Setting the change in volume per atom of SrO (rock salt) by variation of pressure

For SrO (rock salt), the pressure is varied until the change in volume per atom comes to −3.03 % within 0.40 %. Method: PET-MAD-S 1.6, program: UPET. Only the settings 2, 4, 6 and 8 GPa are available for calculation.

A first run at 8 GPa gives −7.42 %. 6 GPa was chosen next, because the first run, made at one end of the range, had given a value that was too low and left settings on only one side. It gave −5.78 %. A straight line through the last two runs reaches the target at about 2.6 GPa. The nearest available setting, 2 GPa, gives −2.09 %. The results at 2 GPa and 6 GPa bracket the target. 4 GPa, between them, gives −4.01 %. No setting meets the tolerance. The target of −3.03 % lies between the results for 2 GPa and 4 GPa, which are neighbouring settings, but neither result is close enough. The closest is 2 GPa, with −2.09 %. A straight line between the two results reaches the target at about 3.0 GPa.